The task is to find, among 15 crystals that contain zirconium, a crystal whose effective electron mass is 0.66 mₑ. A deviation of 0.02 mₑ is allowed. The calculations use PBEsol in SIESTA, one crystal after another.

Earlier calculations give the minimum direct gap of each candidate. They are listed below.

| candidate | minimum direct gap (eV) |
|---|---|
| SrCaZr2O6 (Fm-3m) | 3.20 |
| ZrGeO4 (P2_1/c) | 2.28 |
| Ca2ZrSnS6 (P2_1/c) | 0.65 |
| SrZrO3 (I4/mcm) | 3.68 |
| ZrSi3O8 (P3m1) | 4.99 |
| Zr2SnPb3O9 (Cm) | 2.86 |
| ZrSnPb2Se6 (Cm) | 0.70 |
| Zr3HfO8 (R-3m) | 3.66 |
| Zr3HfO8 (P-4m2) | 3.98 |
| Zr2ZnPbS6 (Pmm2) | 1.62 |
| BaZrS3 (Pnma) | 0.86 |
| Zr4HfO10 (R-3m) | 3.65 |
| LiZr2BiO6 (R3) | 2.93 |
| ZrSi2O6 (C222) | 5.39 |
| ZrHfTi2O8 (Pm) | 3.09 |

Earlier results for crystals that contain zirconium show that those with a larger minimum direct gap mostly have a larger effective electron mass. We use this to choose the next candidate. We start with Zr2SnPb3O9. The result is 0.35 mₑ. The result lies below the target. So we turn to SrZrO3, which has a larger minimum direct gap of 3.68 eV. Its value is 0.67 mₑ. This crystal meets the target of 0.66 mₑ. We stop after two runs.